At what biaxial strain in the (001) plane does the band gap of GaB4P5 (Cm) come to 0.19 eV, within 0.01 eV? This is answered by calculations with PBEsol, carried out in ABINIT 10.8.3. Calculations exist at -1.2, 0, +1.2 and +2.4 %. Settings in between were not run.

The first run, at 0 %, gives 0.36 eV.

This is too high. With one run it is not yet clear which way to go, so a second run is made at +1.2 %. It gives 0.38 eV.

Since the result moved away from the target, a run is made at -1.2 % instead. It gives 0.19 eV.

This meets the target of 0.19 eV within the tolerance. The search took three runs in total.